I go through 15 tantalum-doped crystals one by one, calculating the change in volume per atom with r2SCAN+D3(BJ)-ATM in the unnamed plane-wave code, until one is within 0.10 % of -1.17 %.

The distance to the site's neighbours of every candidate is known from earlier calculations. I list them here.

```
candidate	crystal structure	defect	mean distance to neighbours (Å)
CaMoO4	I4_1/a	Ta-doped, cell of 48 atoms	1.864
LiNbO3	R-3	Ta-doped, cell of 40 atoms	2.000
Hf3Te2S4	P3m1	Ta-doped, cell of 36 atoms	2.512
KNbO3	Amm2	Ta-doped, cell of 40 atoms	2.005
BaSrZr2O6	I-42m	Ta-doped, cell of 40 atoms	2.015
Sr2ZnMoO6	I4/m	Ta-doped, cell of 40 atoms	1.974
InN	wurtzite	Ta-doped, cell of 36 atoms	1.963
NbSiC2	P3m1	Ta-doped, cell of 32 atoms	2.055
ZnS	zinc blende	Ta-doped, cell of 54 atoms	2.407
CuInS2	I-42d	Ta-doped, cell of 32 atoms	2.388
LaVO4	P2_1/c	Ta-doped, cell of 24 atoms	1.857
SrTiO3	cubic perovskite	Ta-doped, cell of 40 atoms	1.962
Ga2O3	C2/m	Ta-doped, cell of 40 atoms	1.954
CdTe	zinc blende	Ta-doped, cell of 32 atoms	2.734
ZrHf2TiO8	P-42m	Ta-doped, cell of 48 atoms	2.177
```

Earlier results for tantalum-doped crystals show that those with a larger distance to the site's neighbours mostly have a smaller change in volume per atom. I use this to choose the next candidate.

The first crystal I calculate is Ta-doped BaSrZr2O6, with a change in volume per atom of -0.70 %.

Above target, so I go to Ta-doped ZrHf2TiO8, with a larger distance to the site's neighbours of 2.177 Å, and get -0.45 %.

Ta-doped ZrHf2TiO8 does not follow the guide: its result is further off. So distance to the site's neighbours is not the only thing that matters, and I continue. Since the value is too high, I pick Ta-doped CuInS2, whose distance to the site's neighbours is larger at 2.388 Å. Result: -0.59 %.

Too high, so next a crystal with a larger distance to the site's neighbours: Ta-doped Hf3Te2S4, at 2.512 Å. It gives -1.24 %.

This is the crystal sought. Search finished after four runs.